Goal: among 10 crystals that contain germanium, one with an elastic constant C44 of 21.52 GPa, within 2.00 GPa. The elastic constant C44 is calculated per candidate with SevenNet-0 in SevenNet. Previous calculations provide the mean nearest-neighbour distance of each candidate. The table lists them.

| candidate | mean nearest-neighbour distance (Å) |
|---|---|
| TaSi3Ge4 (P-43m) | 2.454 |
| Cu2Ge (antifluorite) | 2.453 |
| CaGeS2 (R-3m) | 2.770 |
| ZrHfGe2 (P4/mmm) | 2.735 |
| SiGe (P3m1) | 2.407 |
| Si4GeSnC4 (P3m1) | 1.968 |
| Si5Ge6C (P3m1) | 2.316 |
| Co3W3Si2Ge (P-62m) | 2.385 |
| Hf2SiGeO8 (I-4) | 1.798 |
| GeSn (wurtzite) | 2.687 |

Within crystals that contain germanium, earlier results show that the elastic constant C44 is mostly lower when the mean nearest-neighbour distance is larger. Candidates are chosen with this in mind.

The first candidate is GeSn. Its elastic constant C44 comes out as 11.45 GPa. The result falls short of the target. We pick a crystal with a smaller mean nearest-neighbour distance, TaSi3Ge4 at 2.454 Å, and obtain 12.99 GPa. This is too low, so the next candidate has a smaller mean nearest-neighbour distance: Co3W3Si2Ge, with 2.385 Å. It gives 53.76 GPa. The last two results, joined by a straight line, point to a mean nearest-neighbour distance near 2.440 Å. Running Cu2Ge, whose mean nearest-neighbour distance of 2.453 Å is the nearest among those left, gives 21.36 GPa. The result matches the target of 21.52 GPa, so this is the crystal sought. The search ends after four runs.